Using r2SCAN in the unnamed code, we look for the thickness of a film with (11-20) faces that brings the ionisation energy of AlGa2InSb4 (R3m) to 5.13 eV, within 0.02 eV. We're limited here, because the only settings available for a run are 4.4, 6.6, 8.8 and 11 Å.

Our opening run at 8.8 Å yields 4.86 eV.

That is too low, and from a single run we can't tell which way to move, so the second run goes at 11 Å. It gives 4.81 eV.

The last step moved us away from the target, so the next run is at 6.6 Å, on the other side. It gives 4.90 eV.

The last step helped but fell short, so the next run is at 4.4 Å, further along. It gives 5.12 eV.

So we have hit the target of 5.13 eV within the tolerance, and it took four runs in total.